# Which value of the biaxial strain in the (100) plane gives ZrHf3O8 (P-4m2) the required density

The task: find the biaxial strain in the (100) plane at which ZrHf3O8 (P-4m2) has a density of 9.476 g/cm³, give or take 0.009 g/cm³. Each trial is a PET-MAD-S 1.6 calculation run in UPET 0.3.1. The available settings are limited to -1.5, -1, -0.5 and 0 %.

Our first try is at 0 %, and it comes out at 9.363 g/cm³. The current value is too low, and stretching a crystal usually lowers its density. Both together point to -0.5 % as the next setting. Running it gives 9.418 g/cm³. Using a linear estimate through the last two points gives about -1.03 %. The nearest setting is -1 %, and there the value is 9.477 g/cm³. We are done. At -1 % the result is 9.477 g/cm³, close enough to the target of 9.476 g/cm³, after three runs in total.